For NiSi (Pnma), we searched for the biaxial strain in the (001) plane at which the density equals 6.018 g/cm³ to within 0.007 g/cm³, using PBEsol as implemented in VASP. Runs could be performed only at -0.8, 0, +0.8 and +1.6 %.

We started at +0.8 %, which gives 6.058 g/cm³. At this point the value is too high. It is known that stretching a crystal usually lowers its density. Following this, we chose +1.6 %, which gives 6.016 g/cm³. With this, the target of 6.018 g/cm³ is met within the tolerance, and the search is finished after two runs. An interpolation between the runs places the exact target of 6.018 g/cm³ at about +1.562 %.